In search of the right biaxial strain in the (110) plane: the density of Mo5Si3 (I4/mcm)

At which biaxial strain in the (110) plane does the density of Mo5Si3 (I4/mcm) reach 8.18 g/cm³, within 0.02 g/cm³? Calculations with PBEsol in VASP are used to answer this question. Calculations are available only at the following settings: 0, +1.5, +3 and +4.5 %.

The first run, at +3 %, gives 8.01 g/cm³.

It is well established that stretching a crystal usually lowers its density. As the current result was too low, the setting +1.5 % was the sensible next choice, and it returned 8.17 g/cm³. With this result inside the tolerance, the search is complete after two runs.